Suppose we need the in-plane stress of MoSeS (C2/m) to be -2.4 GPa, to within 0.5 GPa. At which biaxial strain in the (100) plane does that happen? Calculations with PBE+D3(BJ) in VASP can tell us. You cannot pick any value you like here. Runs are possible at -2, -1, +1 and +2 %, and at no other settings.

Starting at +1 %, the result is 2.4 GPa.

So far the value is too high. Since more stretching needs more tensile stress, the next setting should lie on the side this points to, so we try -1 %. It gives -2.6 GPa.

That is within the tolerance of the target, so the search is finished.